You wanted to know what biaxial strain in the (10-10) plane brings the in-plane stress of AlAgS2 (P3m1) to -1.6 GPa, give or take 0.2 GPa. I ran PET-OMAD-S calculations in UPET to find out. Bear in mind that the only settings available for runs are -1, -0.5, +0.5 and +1 %.

Starting at +0.5 %, I obtained 0.8 GPa. So far the value had come out too high. As more stretching needs more tensile stress, the sensible next step was -0.5 %, and that run gave -0.8 GPa. Going by a straight line through the two most recent runs, the target should lie near -1.00 %. I used the nearest available setting, -1 %, which gave -1.7 GPa. That falls within the tolerance, so no further runs were needed.